**Determination of the strain along [010] under uniaxial stress at which HfTiNb2N4 (P2/m) attains a target uniaxial stress**

Target: a uniaxial stress of 2.4 GPa (tolerance 0.5 GPa) for HfTiNb2N4 (P2/m), adjusted through the strain along [010] under uniaxial stress. Method: PET-OMat-S, UPET. The computed settings are restricted to -2, -1, +1 and +2 %.

A first run was made at -2 %. It gives -4.8 GPa. The value obtained so far is too low, and more stretching needs more tensile stress. The search therefore moved to -1 %, where the result is -2.3 GPa. Drawing a straight line through the last two points places the target at about +0.9 %. The run at +1 %, the nearest available setting, gives 2.5 GPa. The result agrees with the target of 2.4 GPa within the tolerance, so no further runs were made.